**LaSb (rock salt): pressure required for a specified density**

The task is to find the pressure at which the density of LaSb (rock salt) reaches 6.27 g/cm³, within 0.01 g/cm³. Each run is a TPSS calculation in VASP 6.6.1. Only the settings 0, 0.5, 1 and 2 GPa are supported for runs.

A first calculation at 1 GPa gives 6.32 g/cm³. It is known that pressure raises the density. As the value so far is too high, 0 GPa is the appropriate next setting. It yields 6.21 g/cm³. Drawing a straight line through the last two results puts the target near 0.55 GPa. The next run uses 0.5 GPa and gives 6.27 g/cm³. The result matches the target 6.27 g/cm³ within the tolerance, so no further runs are needed.